# Pressure as a control on the band gap of HfSn3O8 (I-42m)

Using HSE06@PBE in GPAW, we look for the pressure that brings the band gap of HfSn3O8 (I-42m) to 3.71 eV, allowing a tolerance of 0.02 eV. Structural relaxation had been carried out beforehand with r2SCAN, and these structures were used without change. It should be kept in mind that the calculations were restricted to 0, 2.5, 5, 7.5 and 10 GPa.

A first calculation at 0 GPa gives a value of 3.39 eV. A value that is too low at the very end of the range leaves only one direction open. The search accordingly moves to 5 GPa, where the result is 3.56 eV. From a linear estimate based on the last two runs, the target should lie near 9.4 GPa. A run at the nearest available setting, 10 GPa, gives 3.72 eV. With the result now inside the tolerance, the search ends. It required three runs in all.